Tuning the uniaxial stress of LaMnGe (P4/nmm) by strain along [001] under uniaxial stress

This search looks for the strain along [001] under uniaxial stress at which LaMnGe (P4/nmm) has a uniaxial stress of 0.206 GPa, within 0.050 GPa. Each run uses PBEsol in VASP. Runs are available only at -2, -1, +1 and +2 %.

Run one is at -1 % and gives -0.185 GPa. So far the result is too low. Because more stretching needs more tensile stress, the search moved to +1 %. That run gave 0.236 GPa. This is within the tolerance of the target, so the search stops.